Progress on finding the thickness of a film with (110) faces that gives InPd (CsCl type) the wanted work function

At what thickness of a film with (110) faces does the work function of InPd (CsCl type) come to 4.603 eV, within 0.006 eV? To answer this, we ran calculations with PBEsol in Quantum ESPRESSO 7.5 at a sequence of settings. Our runs are restricted to 6.9, 9.2, 11.5 and 13.8 Å, which means any answer must come from among these points.

At 6.9 Å, the first calculation returned 4.511 eV. Since the first result was too low and had come from a setting at the edge of the range, every remaining candidate lay on a single side of it. The search moved to 11.5 Å, and this run gave 4.603 eV. This lies within the tolerance, so the search ended here after two runs.